Biaxial strain in the (001) plane as a means of setting the density of TaNbAl2O8 (Cm)

At which biaxial strain in the (001) plane does the density of TaNbAl2O8 (Cm) reach 5.180 g/cm³, within 0.010 g/cm³? This was determined by PBE calculations in VASP. Only the following settings can be computed: -1.5, -0.75, 0, +0.75 and +1.5 %.

The first run, at +1.5 %, gives 5.119 g/cm³. The result up to this point is too low. Given that stretching a crystal usually lowers its density, the setting +0.75 % is taken next, and it gives 5.174 g/cm³. As this lies within the tolerance around the target value, 5.180 g/cm³, the search stops here after two runs.